I tried to identify which of 13 crystals that contain cadmium has a minimum direct gap matching 1.075 eV within 0.060 eV. For this I ran TPSS calculations in VASP 6.6.1, one candidate at a time. Before these calculations, I had relaxed the crystal structures with r2SCAN.

Since the mean atomic mass was already available for all candidates, I collected it in this table.

```
candidate,mean atomic mass (u)
Cd2TeSe (Pmn2_1),107.8
CdRh2O4 (spinel),54.6
Cd2SnPb2S5 (R3m),91.8
Cd5Te4Se (Imm2),115.1
Mg2CdWO6 (Imm2),44.1
Cd5SeS4 (Imm2),76.9
Mg2Cd3O5 (Imm2),46.6
Cd4Te3Se (Pmm2),113.9
MgZn2CdS4 (Amm2),49.5
CdTiO3 (I4/mcm),41.7
Cd2SeS (I2_12_12_1),84.0
Cd2TeSe (P3m1),107.8
AlGaCdTe2S2 (C2),75.5
```

Among crystals that contain cadmium, a higher mean atomic mass mostly goes with a smaller minimum direct gap, according to earlier results. This helped me decide which candidate to try.

My first calculation was for Cd2SnPb2S5, with a result of 0.596 eV. This was too low, so I chose a crystal with a lower mean atomic mass next: AlGaCdTe2S2, whose mean atomic mass is 75.5 u. It gave 1.404 eV. A linear estimate from the last two results pointed to a mean atomic mass of about 82.1 u. I picked Cd2SeS, with 84.0 u, as the closest remaining crystal and obtained 0.982 eV. A straight line through the last two results puts the target at a mean atomic mass of about 82.1 u. Of the candidates left, Cd5SeS4 (76.9 u) comes nearest, and it gave 1.079 eV. This crystal matches the target of 1.075 eV within the tolerance, which ended my search.